## Finding the biaxial strain in the (001) plane that gives Ge (P4_32_12) a set volume per atom

Find, with HSE06 in VASP, the biaxial strain in the (001) plane that gives Ge (P4_32_12) a volume per atom of 20.579 Å³ within 0.020 Å³. The available settings are -0.5, 0, +0.5 and +1 %, and no others.

At +0.5 %: 20.816 Å³. The current value is too high. As stretching a crystal usually gives it more volume, −0.5 % is the setting to try next. It gives 20.573 Å³.

This meets the target: −0.5 % gives 20.573 Å³, after two runs. By interpolation, exactly 20.579 Å³ corresponds to about −0.475 %.